The search covers 8 crystals that contain nickel, with the aim of finding a formation energy of 0.1671 eV/atom (tolerance 0.0400 eV/atom). Candidates were calculated one after another with r2SCAN in VASP 6.6.1.

The table below lists the mean nearest-neighbour distance of each candidate as known from earlier calculations.

```
candidate   structure  mean nearest-neighbour distance (Å)
InNiAg2          P3m1                                 2.69
NiRuWMo          Pmm2                                 2.65
Hf3CoNiSi3     Cmc2_1                                 2.43
ZrNiO3            R3c                                 2.04
CoNi3Si8       P4/mmm                                 2.30
Ni2PtRuSi4         Pm                                 2.34
Ni3Cu3Sn2        Pmm2                                 2.58
Ni2IrSi6       I4/mmm                                 2.35
```

Within crystals that contain nickel, earlier results link a larger mean nearest-neighbour distance to a higher formation energy in most cases. The candidates were chosen on this basis.

For NiRuWMo, the first candidate, the calculated formation energy is 0.0857 eV/atom. The value lies below the target. InNiAg2, whose mean nearest-neighbour distance is larger at 2.69 Å, was calculated next and gives 0.1597 eV/atom. With this result within the tolerance, the search is complete. It required two runs.